Finding the biaxial strain in the (0001) plane that gives Al2Ga6AsP7 (P3m1) a set volume per atom

VASP calculations with r2SCAN guide the search. The target is a volume per atom of 21.35 Å³ for Al2Ga6AsP7 (P3m1), within 0.04 Å³. We vary the biaxial strain in the (0001) plane. The runs exist for 0, +0.75, +1.5 and +2.25 %, and for no other settings.

We begin with 0 %. This gives 20.59 Å³.

Physics points the way here: stretching a crystal usually gives it more volume. With the value too low, we pick +1.5 %. The result is 21.11 Å³.

A straight line through the last two runs reaches the target at about +2.19 %. The nearest available setting is +2.25 %. It gives 21.36 Å³.

That is close enough to 21.35 Å³, and we stop here after three runs.